# A crystal with a chosen volume per atom among crystals of three elements

This search covers 11 crystals of three elements. The target volume per atom is 21.99 Å³, within 0.70 Å³. Candidates are calculated one after the other with WC in SIESTA 5.4.2.

The mean atomic mass is already known for each candidate:

```
candidate	mean atomic mass (u)
WSnO5 (Pmn2_1)	54.65
NbVSe5 (Cm)	76.96
InTl2Cl3 (Cmmm)	104.99
TaNb3N4 (Pmm2)	64.46
LaNbO4 (I4_1/a)	49.30
BaPbBr6 (R-3m)	102.99
K2AgP (Cmcm)	54.26
Li2AgF3 (P-3m1)	29.79
GeC2O6 (C222)	21.41
LaGa3Cu (I4mm)	82.33
MoTeS (F-43m)	85.20
```

Earlier data on crystals of three elements: mean atomic mass and volume per atom mostly rise together. So a higher mean atomic mass points to a larger volume per atom. This guides the selection. Start with BaPbBr6. The run gives 33.60 Å³. The result is too high. Next is a crystal with a lower mean atomic mass: TaNb3N4, with 64.46 u. It gives 10.76 Å³. A straight line through the last two results puts the target at a mean atomic mass of about 83.40 u. Closest among those left is LaGa3Cu (82.33 u), which gives 18.78 Å³. A linear estimate places the target near a mean atomic mass of 89.48 u. The next candidate is MoTeS (85.20 u), the closest of those remaining, with a result of 21.91 Å³. It meets the target of 21.99 Å³ within the tolerance. The search stops after four runs.